The aim of this part of the work was to locate the biaxial strain in the (0001) plane for which the band gap of GeTe (R3m) equals 0.76 eV within a tolerance of 0.02 eV. The calculations were carried out with mBJ in VASP 6.6.1. The structures entering the calculations were taken from an earlier relaxation with r2SCAN. Since runs are possible only at -2.4, -1.2, 0, +1.2 and +2.4 %, the answer is restricted to these values.

An initial calculation at 0 % yields 0.68 eV.

This value is too low, and since a single run does not show in which direction to proceed, a second calculation was performed at -2.4 %, giving 0.40 eV.

A straight line through the last two results reaches the target at about +0.7 %. The nearest available setting is +1.2 %, which gives 0.75 eV.

This is close enough to the target of 0.76 eV to fall within the tolerance, which ended the search.